**Selecting from crystals that contain oxygen by their band gap**

The aim is to find, among 12 crystals that contain oxygen, a crystal whose band gap is 3.35 eV within 0.10 eV. We calculate one candidate after another, using PBE+D3(BJ) in CP2K 2026.2. From earlier calculations, the mean nearest-neighbour distance of each candidate is already known, and the table below lists these values.

| candidate | structure | mean nearest-neighbour distance (Å) |
|---|---|---|
| ZnO | zinc blende | 1.991 |
| Zn3SO2 | Imm2 | 2.048 |
| ZnCdSn2O6 | R3 | 2.082 |
| Ag6BrClO2 | P4/mmm | 2.422 |
| GeO2 | Ima2 | 1.762 |
| Mg3ZnO4 | Pm-3m | 2.129 |
| LiNO2 | Imm2 | 1.515 |
| Li7AgO4 | P-43m | 2.022 |
| LiPH2O2 | C2/m | 1.541 |
| SrSnO3 | Imma | 2.175 |
| Cd2SeSO8 | Amm2 | 1.707 |
| MgAlInO4 | R3m | 1.948 |

Earlier results for crystals that contain oxygen show that those with a larger mean nearest-neighbour distance mostly have a smaller band gap, and we use this to guide the choice.

Starting with Mg3ZnO4, we get 2.15 eV. The result is below the target, so we pick a crystal with a smaller mean nearest-neighbour distance. MgAlInO4, at 1.948 Å, gives 2.53 eV. From the last two results, a straight line reaches the target at a mean nearest-neighbour distance of about 1.557 Å. We take LiPH2O2 (1.541 Å), the nearest remaining candidate, and get 5.31 eV. A linear estimate from the last two results places the target near a mean nearest-neighbour distance of 1.828 Å. The closest remaining candidate is GeO2, at 1.762 Å, which gives 3.37 eV. This is the crystal we were looking for, and the search ends here.